Screening crystals that contain nitrogen for a target band gap

Goal: find one of 9 crystals that contain nitrogen with a band gap of 3.31 eV, within 0.10 eV. Candidates are calculated one by one with PBE in the unnamed code.

Earlier calculations give the mean nearest-neighbour distance of every candidate. The values are listed below.

<table>
<tr><th>candidate</th><th>structure</th><th>mean nearest-neighbour distance (Å)</th></tr>
<tr><td>GaAl3N4</td><td>P-43m</td><td>1.9148</td></tr>
<tr><td>Zr2N2O</td><td>P2_1/m</td><td>2.0892</td></tr>
<tr><td>Ti6CN5</td><td>Cmmm</td><td>2.1198</td></tr>
<tr><td>Si2N2O</td><td>Cmc2_1</td><td>1.6769</td></tr>
<tr><td>AlIn3P2N2</td><td>Imm2</td><td>2.1937</td></tr>
<tr><td>ZrHfMoN3</td><td>P3m1</td><td>2.2040</td></tr>
<tr><td>Ba3CaZn2N4</td><td>Amm2</td><td>2.1200</td></tr>
<tr><td>GaN</td><td>wurtzite</td><td>1.9673</td></tr>
<tr><td>Al2W3MoN6</td><td>Cm</td><td>2.0751</td></tr>
</table>

The choice follows a trend seen in earlier results for crystals that contain nitrogen. When the mean nearest-neighbour distance is larger, the band gap is mostly smaller. We start with Zr2N2O. It gives 1.04 eV. The result is below the target. Next is GaAl3N4, whose mean nearest-neighbour distance is smaller, at 1.9148 Å. It gives 3.30 eV. This is the one that was looked for. The search stops after two runs.